Screening crystals of three elements for a set value of volume per atom

We look for a crystal among 13 crystals of three elements with a volume per atom of 11.1 Å³, to within 0.6 Å³. Each run covers one candidate, with PET-OMat-S in UPET.

The mean atomic mass is available for all candidates:

| candidate | mean atomic mass (u) |
|---|---|
| La5AlO9 (P3m1) | 57.7 |
| SmAuO3 (cubic perovskite) | 79.1 |
| GeSnO4 (Pmn2_1) | 42.6 |
| Al2PN (Pmn2_1) | 24.7 |
| Mn2SeS (R-3m) | 55.2 |
| AlGa2Sb3 (P6_3mc) | 88.6 |
| Li4Se3S (P3m1) | 37.1 |
| Hg2SeS (R-3m) | 128.1 |
| VSi4C5 (P3m1) | 22.3 |
| CdCo2O3 (P3m1) | 46.4 |
| HoPtBi (half-Heusler) | 189.7 |
| WMoO6 (Amm2) | 47.0 |
| Al13Co2Sn (Amm2) | 36.7 |

Among crystals of three elements, a higher mean atomic mass has mostly gone with a larger volume per atom in earlier results, and the choice follows this.

Run 1, CdCo2O3: 13.7 Å³. Too high. We move to a lower mean atomic mass and take Al2PN (24.7 u), which gives 14.9 Å³. With Al2PN, the value moved away from the target despite the guide, so mean atomic mass does not account for everything. Further candidates follow. Since the value is too high, we pick VSi4C5, whose mean atomic mass is lower at 22.3 u. The result is 10.7 Å³. This crystal is therefore the one looked for. Search complete after three runs.